The task was to identify which of 10 crystals that contain cobalt has a maximum zone-centre phonon frequency without LO shift of 203.19 cm⁻¹ within 20.00 cm⁻¹. The maximum zone-centre phonon frequency without LO shift was computed successively for individual candidates with PET-OMat-S in UPET 0.3.1. The following table gives the known mean atomic mass of each candidate.

\begin{tabular}{lrr}
\hline
candidate & structure & mean atomic mass (u) \\
\hline
FeCoPd2 & P2/m & 81.9 \\
V2MnCoAs2 & R3m & 60.9 \\
Li2VCo3O8 & R3m & 26.4 \\
LuCo3Ag2 & P6/mmm & 94.6 \\
CoRu7 & Pmmm & 95.8 \\
CoTe & NiAs type & 93.3 \\
Mn2Fe5Co3 & P4/mmm & 56.6 \\
Ca2CoO3 & Immm & 31.2 \\
GaFe2Co & P4/mmm & 60.1 \\
Fe3CoN & R3m & 48.1 \\
\hline
\end{tabular}

Among crystals that contain cobalt, a higher mean atomic mass has mostly been found together with a lower maximum zone-centre phonon frequency without LO shift in earlier results, and the selection of candidates was guided accordingly.

The calculation for LuCo3Ag2, taken first, gives 262.14 cm⁻¹.

As the result exceeds the target, we turned to a crystal with a higher mean atomic mass, namely CoRu7 (95.8 u), which yields 219.38 cm⁻¹.

With the tolerance met, this crystal is identified as the one sought.